### Which of the sheets that contain selenium reaches the wanted electron affinity

The aim is to find, among 10 sheets that contain selenium, one with an electron affinity of 4.907 eV, within 0.060 eV. Candidates are calculated one after another with HSE06 in VASP. The structures come from an earlier relaxation with PBE+D3(BJ). The band gap of each candidate is known from earlier calculations:

| candidate | form | band gap (eV) |
|---|---|---|
| TiSe2 | parallel, Se over Se | 1.125 |
| GaInSeS | 2 layers | 2.043 |
| ZrHfSe4 | 4 layers | 0.888 |
| Bi2Se2S | 3 layers | 0.815 |
| Al2SeS | single layer | 2.873 |
| Ga2SeS | 4 layers | 2.254 |
| HfSe2 | 3 layers | 1.048 |
| MoSe2 | single layer | 2.140 |
| Al2TeSe | 2 layers | 2.054 |
| WSe2 | 4 layers | 1.530 |

The search relies on a trend seen in earlier results for sheets that contain selenium. Those with a larger band gap mostly have a smaller electron affinity.

1. The first candidate is Ga2SeS. Its electron affinity comes out as 3.557 eV.
2. That is too low, so the next candidate has a smaller band gap: ZrHfSe4, with 0.888 eV. It gives 5.043 eV.
3. By a linear estimate from the last two results, the target lies near a band gap of 1.013 eV. The closest candidate left is HfSe2 (1.048 eV). It gives 4.886 eV.

This crystal meets the target, which ends the search after three runs.